### Biaxial strain in the (0001) plane required for a given density of Al3GaInP5 (R3m)

For Al3GaInP5 (R3m), the biaxial strain in the (0001) plane is adjusted until the calculated density lies within 0.008 g/cm³ of 3.271 g/cm³. All runs use PBEsol in VASP. Runs can be performed at 0, +1.2, +2.4 and +3.6 %, and at no other setting.

Run 1: at +3.6 %, result 3.107 g/cm³. The setting +2.4 % is chosen next, since the value so far is too low and stretching a crystal usually lowers its density. The calculation at +2.4 % gives 3.161 g/cm³. A straight line through the last two runs reaches the target at about 0.0 %. The nearest available setting is 0 %, which gives 3.273 g/cm³. With this result the target of 3.271 g/cm³ is reached within the tolerance, and the search stops.